**Reaching a set net spin moment per atom in AlFe (CsCl type) by varying the thickness of a film with (110) faces**

I looked for the thickness of a film with (110) faces at which the net spin moment per atom of AlFe (CsCl type) hits 0.779 μB (tolerance 0.020 μB), using PBEsol in VASP 6.6.1. Runs are only available at 4, 6, 8 and 10.1 Å.

I started at 4 Å and got 1.016 μB. The value from the first run, at the edge of the available settings, is too high. That leaves one direction only, and 8 Å gives 0.681 μB. The target is bracketed by 4 Å and 8 Å. At 6 Å, between them, the result is 0.784 μB. That meets the target of 0.779 μB within the tolerance, so no further runs are needed.